We search 14 crystals that contain silicon for a formation energy of −1.813 eV/atom, within 0.100 eV/atom, calculating one candidate at a time with MACE-MPA-0+D3(BJ) in MACE 0.3.16. Earlier calculations provide the mean nearest-neighbour distance for each of the candidates, which we collect in the table below.

```
candidate          mean nearest-neighbour distance (Å)
ScTaSi2O8 (I-4m2)                                 1.71
ZnSiO3 (Amm2)                                     1.71
SiGeO4 (I4_1md)                                   1.79
CuSiSbS (R3m)                                     2.27
Si2PbN4 (Imma)                                    1.89
Hf3Si3N8 (R3)                                     1.79
Cs2Ag2SiGeO6 (C2)                                 1.97
SiCO4 (F-43m)                                     1.41
HfSi2GeO8 (P-1)                                   1.81
Ca6SiGeO2 (Fm-3m)                                 2.55
Zn4Si3GeP8 (P-4)                                  2.29
SiGe3O8 (P3m1)                                    1.68
SnSiO4 (I-4)                                      1.69
SiSn2PbO8 (C2)                                    1.91
```

Earlier results for crystals that contain silicon show that those with a larger mean nearest-neighbour distance mostly have a higher formation energy, and we use this to guide the choice of the next candidate.

Beginning with SnSiO4, we find a formation energy of −2.231 eV/atom. The value is too low. A larger mean nearest-neighbour distance should help, so we take HfSi2GeO8, whose mean nearest-neighbour distance is 1.81 Å, and obtain −2.784 eV/atom. Contrary to the rule of thumb, HfSi2GeO8 takes us further from the target. The mean nearest-neighbour distance evidently does not decide everything, and we go on from here. Since the result is below the target, we turn to a crystal with a larger mean nearest-neighbour distance, namely CuSiSbS (2.27 Å). It gives −0.170 eV/atom. The linear estimate from the last two results is a mean nearest-neighbour distance of roughly 1.98 Å. Among those left, Cs2Ag2SiGeO6, at 1.97 Å, is nearest, and its calculation gives −1.688 eV/atom. A straight line through the last two results puts the target at a mean nearest-neighbour distance of about 1.95 Å. Of the candidates left, SiSn2PbO8 comes nearest with 1.91 Å, and it gives −1.796 eV/atom. We have therefore found the crystal in question and can stop here.